# AlAg (R-3m): the strain along [1-100] under uniaxial stress that gives a chosen volume per atom

Search over strain along [1-100] under uniaxial stress for AlAg (R-3m). Target volume per atom: 16.816 Å³ within 0.009 Å³. Each run is a MACE-MPA-0 calculation in MACE. The available settings are -3, -2, -1 and 0 %. No others can be run.

Run 1, at -2 %: 16.757 Å³.

Current value: too low. Since stretching a crystal usually gives it more volume, the search moves toward 0 %. The run at 0 % gives 16.845 Å³.

Drawing a straight line through the two latest runs points to about -0.7 %. So the next run is at -1 %, which gives 16.798 Å³.

The search ends without a match. Settings -1 % and 0 % bracket the target of 16.816 Å³. Neither is close enough. -1 % comes closest, with 16.798 Å³. Interpolating between the two gives about -0.6 %.